The aim is to find the pressure at which the Debye temperature of CaO (rock salt) equals 761.56 K to within 3.00 K. Calculations were performed with LDA in VASP 6.6.1. Calculations are available only at 0, 4, 8, 12 and 16 GPa.

A first run was made at 0 GPa. It gives 697.05 K.

An end setting was used first and its value is too low. Only one side is left to search, and 4 GPa comes next, with 716.84 K.

The last two results, connected by a straight line, meet the target at about 13.0 GPa. At 12 GPa, the closest available setting, the result is 747.78 K.

Drawing a straight line through the last two points places the target at about 15.6 GPa. The run at 16 GPa, the nearest available setting, gives 760.20 K.

The deviation from the target of 761.56 K is within the tolerance, and the search ends after four runs.